We calculate the minimum direct gap of 12 crystals that contain aluminium with WC in FLEUR, one candidate at a time, until one comes within 0.200 eV of 1.424 eV. The geometries going into these calculations come from a prior relaxation with PBEsol.

To guide the choice, here is the known mean atomic mass of each candidate.

| candidate | structure | mean atomic mass (u) |
|---|---|---|
| Al3Sb2As | Imm2 | 66.56 |
| AlIn2N3 | I-4m2 | 49.77 |
| TaAlFe2 | Heusler | 79.91 |
| Sc3AlN4 | R-3m | 27.23 |
| Y2ScAlGaN5 | Cm | 38.95 |
| Sc2AlN3 | I-4m2 | 26.49 |
| AlBBiAs | R3m | 80.42 |
| CsAlO2 | Fd-3m | 47.97 |
| NbAlO4 | Pnc2 | 30.65 |
| AlGa3O6 | R3 | 33.21 |
| ScAlO3 | R3 | 23.99 |
| GaAl3As4 | Amm2 | 56.29 |

Previous results for crystals that contain aluminium show minimum direct gap mostly decreasing as mean atomic mass increases, so the candidates are chosen with that in mind. The first candidate is NbAlO4, and its minimum direct gap comes out at 3.348 eV. The result is above the target. Next is GaAl3As4, whose mean atomic mass is higher at 56.29 u, and it comes out at 1.034 eV. Drawing a straight line through the two latest results, we expect the target near a mean atomic mass of 51.97 u. The closest remaining candidate is AlIn2N3 (49.77 u), which gives 0.472 eV. For AlIn2N3, the value went the wrong way despite the rule of thumb. The mean atomic mass does not tell the whole story. We need to go up, so we try Y2ScAlGaN5, whose mean atomic mass of 38.95 u is lower. The calculation gives 1.385 eV. This crystal meets the target within the tolerance. The search took four runs in total.